Setting the band gap of BiSbTe3 (single layer) by means of the biaxial strain in its plane

I searched for the biaxial strain in its plane at which the calculated band gap of BiSbTe3 (single layer) equals 0.99 eV within 0.02 eV. All runs used rSCAN in VASP 6.6.1. All structures had first been relaxed using PBEsol. Only a fixed set of settings could be run, namely 0, +0.75, +1.5 and +3 %.

The starting point was +3 %, where the value came out as 0.72 eV. At the extreme setting used first, the result came out too low. This left settings on one side only, and the following run, at +0.75 %, gave 0.99 eV. With this value inside the tolerance, I ended the search, having made two runs.